### Which strain along [001] under uniaxial stress yields the wanted mean nearest-neighbour distance in CoSi (P2_13)

Which strain along [001] under uniaxial stress gives CoSi (P2_13) a mean nearest-neighbour distance of 2.2952 Å? A deviation of up to 0.0010 Å is accepted. The mean nearest-neighbour distance is calculated with PBEsol in VASP. The choice of setting is limited to -3, -2, -1 and 0 %.

Start at 0 %. This gives 2.2976 Å. Current value: too high. Because stretching a crystal usually moves its atoms apart, we move to -1 %. Result: 2.2947 Å. The target is 2.2952 Å, and this result lies within the tolerance. We stop here.